### Tuning the density of MgZn5O6 (R3) by biaxial strain in the (0001) plane

Target: density of MgZn5O6 (R3) equal to 5.07 g/cm³ ± 0.01 g/cm³, varying the biaxial strain in the (0001) plane. Method: MACE-MPA-0, run in MACE. The set of permitted settings is restricted to -2, -1, 0, +1 and +2 %.

A first calculation at 0 % returns 5.01 g/cm³.

The setting -1 % is chosen next, since the value so far is too low and stretching a crystal usually lowers its density. The calculation at -1 % gives 5.06 g/cm³.

The tolerance is met, and no further runs are needed. The search took two runs.